Using GPAW with LDA, I determine at which biaxial strain in the (001) plane the mean nearest-neighbour distance of NbTeF2 (P4/mmm) is 2.1755 Å, to within 0.0030 Å. I can run the calculations only at the following settings: 0, +1.2, +2.4 and +3.6 %.

I start at 0 %. The result is 2.1592 Å.

So far the value is too low. It is known that stretching a crystal usually moves its atoms apart. I therefore choose +2.4 % as the next setting and obtain 2.1925 Å.

I estimate the target at about +1.2 % with a straight line through the previous two runs. Running at +1.2 %, the nearest setting, I obtain 2.1759 Å.

The target of 2.1755 Å is reached at +1.2 %, with 2.1759 Å. This concludes the search after three runs.